Which biaxial strain in the (001) plane gives the wanted density for WMoN2 (Cc)

Target: a density of 12.957 g/cm³ for WMoN2 (Cc), within 0.030 g/cm³. I vary the biaxial strain in the (001) plane and calculate with PBEsol, using VASP 6.6.1. Runs are possible at -3, -2, -1 and 0 % only.

I begin with 0 % and get 12.859 g/cm³.

Current result: too low. Because stretching a crystal usually lowers its density, the next setting is −1 %. It gives 13.030 g/cm³. The results for −1 % and 0 % lie on either side of 12.957 g/cm³, and these two settings are neighbours. Both are outside the tolerance, so the search stops here. −1 % comes closest, with 13.030 g/cm³. A linear estimate gives −0.6 % for the target.